In this protocol the band gap of 15 crystals that contain selenium is calculated one crystal after the other with mBJ in VASP until one of them reaches 2.631 eV within 0.100 eV. The geometries entering the calculations had been obtained earlier by relaxation with r2SCAN.

The table below gives the known mean atomic mass of all candidates.

```
candidate            mean atomic mass (u)
Zn2Cd2TeSeS2 (Pm)                      78
Zn3CdSeS3 (R3m)                        60
Cu2Ag4AsPSe8 (C2)                      81
Pb4Te2SeS (Pm)                        149
Cd2Hg6Te6SeS (Pm)                     144
Ga2HgSe4 (I-4)                         94
Sc2ZnSe4 (spinel)                      67
CdSe3C (R-3c)                          72
Cd2TeSe (P-4m2)                       108
Cd6SeS5 (P3m1)                         76
Zn4CdSeS4 (Cm)                         58
NaMgAlSe3 (C2/c)                       52
Ge2Sn4Te3Se3 (P2/m)                   103
Ag2GePbSe4 (Ama2)                     101
LiAl3As2Se2 (P-4m2)                    49
```

In earlier results for crystals that contain selenium, those with a higher mean atomic mass have mostly shown a smaller band gap, and the selection of candidates relies on this. The first candidate is CdSe3C, for which the band gap comes out as 0.980 eV. To raise the value toward the target, a crystal with a lower mean atomic mass is chosen next: LiAl3As2Se2, at 49 u, which gives 2.664 eV. Since the value falls inside the tolerance, the search ends here with this crystal as the one sought.